This search covers 10 crystals of four elements. The target is a maximum zone-centre phonon frequency without LO shift of 515 cm⁻¹, within 20 cm⁻¹. MACE-MPA-0 calculations in MACE are run for one candidate at a time.

The mean nearest-neighbour distance of each candidate is known from earlier calculations. The values are listed below.

```
candidate,structure,mean nearest-neighbour distance (Å)
Mg3Zn3Cd2O8,P3m1,2.014
Al2GaInO6,R3,1.922
LuNbSi2O8,I-4m2,1.729
Hf2Ti3NbC6,C2/m,2.219
ZrSnPb2O6,Fm-3m,2.245
Zr2HfGeS8,P-4m2,2.506
Cr4AlGaB4,Cmmm,2.029
NaNbNCl,P-6m2,2.401
NaLaZr2O6,P4/mmm,2.239
Pb5TeSeS3,R3m,3.065
```

Among crystals of four elements, a larger mean nearest-neighbour distance mostly goes with a lower maximum zone-centre phonon frequency without LO shift. The search uses this rule to choose the next candidate.

The calculation for Cr4AlGaB4 comes first. It yields 898 cm⁻¹.

This is too high. A crystal with a larger mean nearest-neighbour distance is next: Zr2HfGeS8, with 2.506 Å. It gives 324 cm⁻¹.

From a linear estimate through the last two points, the target lies at a mean nearest-neighbour distance of about 2.347 Å. NaNbNCl, at 2.401 Å, comes closest and returns 592 cm⁻¹.

The search does not find the wanted crystal. Its mean nearest-neighbour distance is expected between 2.401 Å and 2.506 Å, according to the results and the guiding rule. No untried candidate has a mean nearest-neighbour distance in that interval. The best result so far belongs to NaNbNCl, with 592 cm⁻¹. This conclusion rests on three runs in total.